## Screening crystals of space group P4_2/mmc by elastic constant C44

The task is to find, among 9 crystals of space group P4_2/mmc, one with an elastic constant C44 of 42.78 GPa, to within 4.00 GPa. Each candidate needs its own PBEsol calculation in the unnamed plane-wave code. The following table shows, for each candidate, the formation energy that earlier calculations report.

```
candidate   formation energy (eV/atom)
BaSrHfSnO6                      -2.860
ReW3                             0.128
SrAgAs                          -0.520
AgPbAs                           0.224
LiPbAs                          -0.171
LiPbN                            0.187
BaSrHfTiO6                      -3.305
LiCuS                           -0.734
LiPbP                           -0.129
```

For crystals of space group P4_2/mmc, previous calculations show that formation energy and elastic constant C44 mostly move in opposite directions. A higher formation energy thus points to a lower elastic constant C44, and we choose accordingly. The search begins with LiPbP. The calculation yields an elastic constant C44 of 4.32 GPa. Since the value falls short of the target, LiCuS comes next, with a lower formation energy of -0.734 eV/atom. It gives 44.54 GPa. The value is close enough to 42.78 GPa, so this crystal is the answer.